This search looked for the strain along [0001] under uniaxial stress at which GaInN2 (R3m) had a band gap of 0.273 eV, within 0.005 eV. All runs used PBE in GPAW. All structures used here had first been relaxed with PBEsol. Only the settings -1, -0.5, 0, +0.5 and +1 % were accessible to the calculations.

Starting at 0 %, the calculation returned 0.250 eV.

Because the value was too low and one run could not tell the direction, the next run was placed at -0.5 %. It gave 0.276 eV.

The value fell within the tolerance around the target of 0.273 eV, which ended the search.

Interpolating between the runs, exactly 0.273 eV would have been reached at about -0.442 %.